# The share of Ta replaced by V at which ZrTaCN (P3m1) reaches the wanted lattice parameter c

I looked for the share of Ta replaced by V at which ZrTaCN (P3m1) has a lattice parameter c of 5.6766 Å, within 0.0100 Å. The runs used PBEsol in the unnamed plane-wave code. Keep in mind that the settings are limited to 0, 25, 50, 75 and 100 %.

At 25 %, the result was 5.7237 Å. The value was too high. With one point I didn't know the direction, so I tried 0 %. That gave 5.7668 Å.

Drawing a straight line through the last two points gives about 52 %. The closest I could run was 50 %, which gave 5.6735 Å. This lies within the tolerance of the target. The search took three runs.

All runs are in the table below, first to last.

```
share replaced (%)   c (Å)
25                  5.7237
0                   5.7668
50                  5.6735
```